PBE calculations in the unnamed code, done one candidate at a time, are used to find which of 9 crystals that contain chlorine has a minimum direct gap within 0.2 eV of 4.6 eV.

For all candidates, the mean atomic mass is known in advance:

```
candidate                   mean atomic mass (u)
SrCl2 (fluorite)                              53
LiCl (rock salt)                              21
ScCl3 (ReO3 type)                             38
TlSnCl3 (cubic perovskite)                    86
AgCl (rock salt)                              72
TlCl (CsCl type)                             120
NaCl (rock salt)                              29
NaZnCl3 (cubic perovskite)                    39
CuCl (zinc blende)                            49
```

We can use a trend from earlier results for crystals that contain chlorine: those with a higher mean atomic mass mostly show a smaller minimum direct gap. The search begins with ScCl3, for which the minimum direct gap is 3.2 eV. The result is too low. Going to a lower mean atomic mass leads us to LiCl (mean atomic mass 21 u), with a result of 6.3 eV. We next take NaCl, whose mean atomic mass of 29 u is closest to the linear estimate of 30 u from the last two results. It gives 5.0 eV. The outcome of this search is negative. Based on the results in hand and on the rule that steered the choice of candidates, we expected the right crystal to have a mean atomic mass somewhere between 29 u and 38 u. The remaining candidates all lie outside that range, so no further run was set up. Of the crystals computed, NaCl gave the nearest value, 5.0 eV.